We sought the shear strain between [010] and [100] at which the mean nearest-neighbour distance of CoNiCu (Imm2) reaches 2.4549 Å, within 0.0009 Å, using SevenNet-l3i5 calculations in SevenNet 0.13.0. Runs can be carried out only at 0, +1.2, +2.4 and +3.6 %, with no intermediate settings.

At 0 %, the initial run returns 2.4730 Å. With the first run placed at one end of the range of settings and its result too high, all remaining candidates lie on a single side. Among them, +2.4 % comes next, and it gives 2.4630 Å. From a straight line through the last two points, the target should lie at roughly +4.3 %. The run at +3.6 %, the nearest setting available, yields 2.4548 Å. The result lies close enough to 2.4549 Å to fall within the tolerance, and no further runs are needed.